## Which of the crystals that contain tantalum has the wanted density of states near the Fermi level

This section describes a search among 17 crystals that contain tantalum for a density of states near the Fermi level of 0.42 states/eV per atom, allowing 0.03 states/eV per atom. Candidates are calculated one at a time with WC in FLEUR. Before these calculations, the structures were relaxed with a different method, r2SCAN.

The known values of the mean atomic mass for all candidates are collected in the table below.

| candidate | structure | mean atomic mass (u) |
|---|---|---|
| ZrTaNb2N4 | P-6m2 | 64 |
| TaB2 | R-3m | 68 |
| Ti2Ta2Nb2C3 | C2/m | 75 |
| TaNbAl6 | Cmmm | 54 |
| HfTaV2Ge2 | P4mm | 101 |
| TaIr3 | Cu3Au type | 189 |
| HfTaC | P3m1 | 124 |
| TiTaC2 | Pmmn | 63 |
| TaWO4 | Cmmm | 71 |
| YTaN2 | P6_3/mmc | 74 |
| TaGe | P6_3/mmc | 127 |
| Ta3W3N4 | P4mm | 115 |
| Ta2AlRu3 | P4/mmm | 115 |
| Ta2Nb3C2N3 | Amm2 | 71 |
| TaW | Cmm2 | 182 |
| Hf2TaC | Imm2 | 137 |
| TaNbC | P3m1 | 95 |

For crystals that contain tantalum, earlier results indicate that the density of states near the Fermi level is mostly higher where the mean atomic mass is higher. The choice of candidates follows this trend.

For ZrTaNb2N4, the first candidate, the calculation yields 0.22 states/eV per atom. This is too low, so the next candidate should have a higher mean atomic mass. We take HfTaV2Ge2, with a mean atomic mass of 101 u, and obtain 0.41 states/eV per atom. Since the result falls within the tolerance, the search ends with this crystal.